# Density of HfC (rock salt) as a function of biaxial strain in the (001) plane, and where it meets the target

Using PBE in CP2K, I looked for the biaxial strain in the (001) plane that brings the density of HfC (rock salt) to 12.847 g/cm³, to within 0.020 g/cm³. I should say that runs are possible at -2.4, -1.6, -0.8 and 0 % and at nothing in between.

The first run, at 0 %, gave 12.672 g/cm³.

The value so far is too low. Since stretching a crystal usually lowers its density, the next setting belongs on the side that corrects this, so I tried -0.8 %, which gives 12.835 g/cm³. With 12.835 g/cm³ at -0.8 %, the target is met. In all, this took two runs.